Finding a target band gap among crystals of space group P3m1 that contain sulfur

My aim was to find a crystal among 9 crystals of space group P3m1 that contain sulfur with a band gap of 1.21 eV, allowing a deviation of 0.06 eV. Each candidate was calculated separately with LDA (VWN) in FLEUR MaX-R8.1. Before these calculations, I had relaxed the crystal structures with PBEsol.

Before calculating anything, I listed the known mean atomic mass of every candidate.

```
candidate  mean atomic mass (u)
MgBeHgS3                  55.01
HgPdS2                    92.78
Zn5CdS6                   52.64
Mg3Se2S                   43.82
CdHgTeS                  118.16
CdSnS2                    73.81
Zn3HgSeS3                 71.49
HgPtS2                   114.95
CdHg3TeS3                117.25
```

Among crystals of space group P3m1 that contain sulfur, a higher mean atomic mass mostly goes with a smaller band gap, according to earlier results. This helped me decide which candidate to try.

1. The first candidate I calculated was MgBeHgS3, and its band gap came out as 0.92 eV.
2. The value was too low. I therefore picked Mg3Se2S, with a lower mean atomic mass of 43.82 u, and got 2.45 eV.
3. Using the last two results for a linear estimate, I expected the target at a mean atomic mass of about 52.89 u. Among the remaining crystals, Zn5CdS6 with 52.64 u was the nearest, and its result was 1.46 eV.

In the end, the search gave no crystal in the range I needed. My results and the search rule placed the wanted mean atomic mass between 52.64 u and 55.01 u, and none of the candidates still open to me has a value there. The nearest result I obtained belongs to Zn5CdS6, with 1.46 eV.